The search concerns 13 crystals of space group I4mm, and the goal is a net spin moment per atom of 0.48 μB, within 0.03 μB. With PBE in SIESTA, the candidates are calculated one at a time. Geometries were taken from an earlier relaxation with PBEsol. The table that follows lists the density of states near the Fermi level of each candidate, taken from earlier calculations.

\begin{tabular}{lr}
\hline
candidate & DOS within 0.2 eV of the Fermi level (states/eV per atom) \\
\hline
CaVPbO4 & 0.274 \\
AlCoNi & 1.396 \\
HfRuPb2O6 & 0.288 \\
CsFe2SiAs & 0.791 \\
Zr2VCN2 & 0.590 \\
CoNiPd & 1.041 \\
BaCaVO4 & 0.362 \\
CoNiRu & 1.412 \\
SrCaVO4 & 0.306 \\
FeCoNi & 1.064 \\
RuWO5 & 0.718 \\
CoNi2Pd2 & 1.337 \\
Al3FeCo2Ni2 & 0.487 \\
\hline
\end{tabular}

Among crystals of space group I4mm, a higher density of states near the Fermi level has mostly gone together with a larger net spin moment per atom in earlier results, and the search makes use of this.

For CoNiPd, the first candidate, the calculation gives 0.93 μB. Above the target as it is, this result calls for a crystal with a lower density of states near the Fermi level. The choice falls on Zr2VCN2, with 0.590 states/eV per atom, which gives 0.20 μB. Drawing a straight line through the last two points, one expects the target at a density of states near the Fermi level of roughly 0.763 states/eV per atom. The nearest remaining crystal is CsFe2SiAs, with 0.791 states/eV per atom, which yields 0.49 μB. With this result inside the tolerance, the search among the crystals stops here.